### The band gap of KBrO3 (R3m) as a function of thickness of a film with (11-20) faces: work so far

At which thickness of a film with (11-20) faces does KBrO3 (R3m) reach a band gap of 4.5 eV, within 0.1 eV? We settle this with PBEsol calculations done in the unnamed plane-wave code. The calculations can be done at 5.9, 8.9, 11.8 and 14.8 Å and at no other settings.

At 14.8 Å, the starting point, the result is 3.9 eV. The first run already used the setting at the end of the range, and its value came out too low. Only settings on one side remain, so the next run used 8.9 Å, which gave 4.2 eV. The direction was right, but the step was too short. At 5.9 Å, further along, the result is 4.5 eV. The value is within the tolerance, and we stopped the search at this point, after three runs in total.